Aim of this series: pick out, from 15 crystals of space group Pmn2_1, a crystal with a maximum zone-centre phonon frequency without LO shift of 336 cm⁻¹ within 30 cm⁻¹, calculating one candidate at a time with MACE-MPA-0 in MACE. Candidates, with their mean atomic mass already known:

```
candidate,mean atomic mass (u)
CoAgGe2,78
HfNiSi2,73
SrMgB8,20
NbAlO4,31
Ti2NiIrSi2,67
Ba2CdHgO4,81
Zn2TeSe,84
CoNiB2,35
InNi2As,77
Mo2AsP,74
GePb2C,125
MgCuO2,30
Sc2SnPbO6,51
Li2ZnSnS4,41
RuTeSe,103
```

Guide for the choice: in earlier results for crystals of space group Pmn2_1, those with a higher mean atomic mass mostly had a lower maximum zone-centre phonon frequency without LO shift.

Started with RuTeSe, which gave 240 cm⁻¹. Below target, so the search went to Zn2TeSe, whose mean atomic mass of 84 u is lower. Result: 192 cm⁻¹. The result for Zn2TeSe moved away from the target, against the rule of thumb, so the mean atomic mass was not all that counted. The search went on. Result too low. Moved to a lower mean atomic mass with HfNiSi2 (73 u): 363 cm⁻¹. That matched the target of 336 cm⁻¹ within the tolerance, and the search among crystals stopped here.